A target shear modulus among crystals that contain gold

The search covers 10 crystals that contain gold. The goal is a shear modulus within 2.0 GPa of 43.3 GPa, computed with r2SCAN+rVV10 in VASP 6.6.1 for one candidate after another.

From earlier calculations, the candidates have the following volumes per atom:

```
candidate,volume per atom (Å³)
CsAu (CsCl type),37.22
MgAu (CsCl type),17.26
InAu (rock salt),22.57
RbAu (CsCl type),32.98
Nb3Au (Pm-3n),17.86
Au3Pd (P-6m2),16.75
Nb6AuPt (Pm-3),17.64
InAuO2 (R-3m),14.66
Au4BrN (P-43m),22.43
Al2AuPd (Heusler),14.91
```

In earlier results on crystals that contain gold, the shear modulus was mostly lower for those with a larger volume per atom. This trend guides the choice.

The first calculation, for MgAu, gives a shear modulus of 35.0 GPa. The last result is below the target, so Al2AuPd follows, whose volume per atom of 14.91 Å³ is smaller. It yields 42.0 GPa. This crystal is the match, and the search concludes.